We search 10 crystals of two elements for one with a minimum direct gap of 10.485 eV to within 0.400 eV, running mBJ calculations in VASP one candidate at a time. The geometries used here come from an earlier relaxation with PBEsol.

We already have the mean atomic mass for all candidates, as listed below.

```
candidate         mean atomic mass (u)
Al2Os (I4/mmm)                   81.40
FeSe2 (Pnnm)                     71.26
Ge3N4 (I-43d)                    39.13
MgO (P4_2/mnm)                   20.15
LiF (rock salt)                  12.97
Y2O3 (R-3c)                      45.16
BN (zinc blende)                 12.41
GeO2 (I-42d)                     34.88
CO2 (P6_3/mmc)                   14.67
GaF3 (R-3c)                      31.68
```

Among crystals of two elements, a higher mean atomic mass has mostly gone with a smaller minimum direct gap in earlier results, which helps us decide what to try.

Our first calculation is for Ge3N4, and it gives a minimum direct gap of 3.185 eV. With the result below the target, the next choice is BN, which has a lower mean atomic mass of 12.41 u. Its result is 10.325 eV. That matches the target of 10.485 eV, so this is the crystal we were looking for, found after two runs.